**Finding the biaxial strain in the (11-20) plane at which CrN (WC type) has the desired in-plane stress**

The aim is to find the biaxial strain in the (11-20) plane at which the in-plane stress of CrN (WC type) comes to 15.19 GPa, within 2.00 GPa. Calculations with PBE in GPAW 26.7.0 are used for this. Calculations are possible at -2.4, -1.2, +1.2 and +2.4 % and at no other settings.

The first run, at +1.2 %, gives 10.07 GPa.

As more stretching needs more tensile stress, and the present result is too low, the setting +2.4 % lies on the appropriate side. Its run gives 19.19 GPa. The settings +1.2 % and +2.4 % are adjacent, and the target, 15.19 GPa, falls between their results. Neither lies within the tolerance, so the search ends without a match. The nearest result is that of +2.4 %, 19.19 GPa. Linear interpolation places the target at about +1.9 %.